Exercise: the volume per atom of Sr2HfSnO6 (P4/mmm) as a function of the pressure

For Sr2HfSnO6 (P4/mmm), we look for the pressure at which the volume per atom comes to 13.04 Å³, allowing a deviation of 0.03 Å³. Each run uses PBEsol in VASP. Calculations are available only at the following settings: 0, 2.5, 5, 7.5 and 10 GPa.

Starting at 10 GPa, the calculation yields 12.88 Å³. So far the result is too low. We know that pressure lowers the volume per atom. Following that, the next run uses 5 GPa and yields 13.20 Å³. A straight line through the last two runs reaches the target at about 7.5 GPa. The nearest available setting is 7.5 GPa, which gives 13.04 Å³. That value lies close enough to the target of 13.04 Å³, and the search stops after three runs.